**Which of the crystals that contain nitrogen has the wanted mean nearest-neighbour distance**

The task is to find which of 14 crystals that contain nitrogen has a mean nearest-neighbour distance of 2.2231 Å, within 0.0100 Å. The mean nearest-neighbour distance is calculated for one candidate at a time, with PET-OMat-S in UPET 0.3.1. The following list gives the known mean atomic mass for all candidates.

| candidate | structure | mean atomic mass (u) |
|---|---|---|
| AlIn2N3 | C2/m | 49.77 |
| ZrTi2CrN4 | P2/m | 36.87 |
| Ti2CN | Pmmn | 30.44 |
| TaNbN | P3m1 | 95.95 |
| Cr2W2PN3 | P3m1 | 68.08 |
| Si3N4 | P6_3/m | 20.04 |
| Ga3AlN4 | P3m1 | 36.52 |
| Ti3AlN4 | Pm-3m | 28.33 |
| Hf3TiN4 | C2/m | 79.92 |
| Nb4WCN4 | R3m | 62.35 |
| CrMoN2 | P6_3/mmc | 43.99 |
| Ta3CN2 | P-6m2 | 97.15 |
| HfNbN2 | P-3m1 | 74.85 |
| TiCrN2 | Fd-3m | 31.97 |

Since earlier results for crystals that contain nitrogen show that a higher mean atomic mass mostly comes with a larger mean nearest-neighbour distance, we choose the next candidate with this in mind.

The first candidate is Cr2W2PN3, whose mean nearest-neighbour distance comes out at 2.1435 Å.

As this falls short, the next choice is Hf3TiN4, whose mean atomic mass of 79.92 u is higher, and its result is 2.2181 Å.

This crystal satisfies the target of 2.2231 Å, which ends the search.